In this exercise, the lattice parameter a of 15 crystals of space group I-42d that contain arsenic is calculated one candidate at a time, using PET-OMAD-S in UPET, until one comes within 0.05 Å of 5.85 Å. The mean atomic mass needs no calculation, as it is known for all candidates. It is shown in the table below.

\begin{tabular}{lr}
\hline
candidate & mean atomic mass (u) \\
\hline
BeGeAs2 & 57.87 \\
Al2AsP & 39.96 \\
MgGeAs2 & 61.69 \\
CuAsSe2 & 74.10 \\
In2BiAs & 128.39 \\
ZnSiAs2 & 60.83 \\
ZnSnAs2 & 83.48 \\
MgSiAs2 & 50.56 \\
SiPbAs2 & 96.28 \\
CdSnAs2 & 95.24 \\
In2SbAs & 106.58 \\
Ga2AsP & 61.34 \\
CdGeAs2 & 83.72 \\
SiSnAs2 & 74.16 \\
MgSnAs2 & 73.21 \\
\hline
\end{tabular}

In earlier results for crystals of space group I-42d that contain arsenic, crystals with a higher mean atomic mass have usually had a larger lattice parameter a. The search makes use of this trend.

Our first candidate, In2SbAs, gives 6.31 Å.

To bring the value down, we pick a crystal with a lower mean atomic mass: ZnSnAs2, at 83.48 u. This gives 5.84 Å.

This is the crystal we were looking for, so the search stops here.